Setting the volume per atom of Sr3HfTi2O9 (P4/mmm) by biaxial strain in the (001) plane

Target: a volume per atom of 13.09 Å³ for Sr3HfTi2O9 (P4/mmm), to within 0.02 Å³, by varying the biaxial strain in the (001) plane. Calculations were done with PET-OMat-S in UPET. Only 0, +0.75, +1.5 and +2.25 % can be used as settings for the runs.

A first calculation at +1.5 % yields 13.23 Å³.

Because stretching a crystal usually gives it more volume, a result that is too high calls for a move towards 0 %. That run gives 12.95 Å³.

The last two points, joined by a straight line, meet the target at about +0.75 %. We used +0.75 %, the nearest setting, which gives 13.09 Å³.

That falls within the tolerance, which ends the search after three runs.